Which of 12 crystals that contain fluorine has a density of 4.29 g/cm³, within 0.10 g/cm³? The density is calculated for one candidate at a time with PET-MAD-S 1.6+D3(BJ) in UPET. As a guide, the known values of the mean atomic mass are listed below for each candidate.

```
candidate    structure  mean atomic mass (u)
Sc2In2As3F3         C2                    60
BaLiTeF         P4/nmm                    73
SbF5          P6_3/mmc                    36
HfGaP2F          P-6m2                    66
BaCaF4            R-3m                    42
BaSr3F8           R-3m                    46
NbInF8            Amm2                    36
Cs2PdF6          Fm-3m                    54
BaCuTeF         P4/nmm                    87
Na2CaOF2        P4/mmm                    23
RbK5F6            C2/m                    33
Na4AgBr2F3        Immm                    42
```

In crystals that contain fluorine, as earlier results show, those with a higher mean atomic mass mostly also have a higher density. The search is directed accordingly. A first calculation for SbF5 yields 3.75 g/cm³. Because this is too low, the search moves to BaSr3F8, a crystal with a higher mean atomic mass of 46 u. Its result is 4.51 g/cm³. This is too high, so a crystal with a lower mean atomic mass comes next: BaCaF4, whose mean atomic mass is 42 u. It gives 4.27 g/cm³. With this result, the crystal sought has been found, after three runs in total.